The search covers 10 crystals that contain antimony, and ends when a candidate with a density of 5.624 g/cm³, within 0.040 g/cm³, is found. Each BLYP+D3(BJ) calculation is done in SIESTA. For each candidate, the mean atomic mass is known in advance:

| candidate | mean atomic mass (u) |
|---|---|
| In3SbAs2 (Cmc2_1) | 102.7 |
| Ga7Sb4P3 (R3m) | 76.3 |
| Al2Ga2SbAs3 (Amm2) | 67.5 |
| AlIn3SbP3 (Aem2) | 73.3 |
| AlInSbAs (Pmm2) | 84.6 |
| Al2In2BiSbAs2 (Pmm2) | 95.5 |
| Mg3Sb2 (P-3m1) | 63.3 |
| AlGa3TlSb5 (R3m) | 104.9 |
| Al2In6SbAsP6 (Cm) | 70.3 |
| In6SbAs4P (Cm) | 95.1 |

Among crystals that contain antimony, a higher mean atomic mass has mostly gone with a higher density in earlier results. The search uses this to pick the next candidate.

1. Starting with In6SbAs4P, the result is 5.328 g/cm³.
2. The value is below the target. The next candidate has a higher mean atomic mass: AlGa3TlSb5, at 104.9 u, which gives 5.633 g/cm³.

This is the crystal being sought, so the search ends here.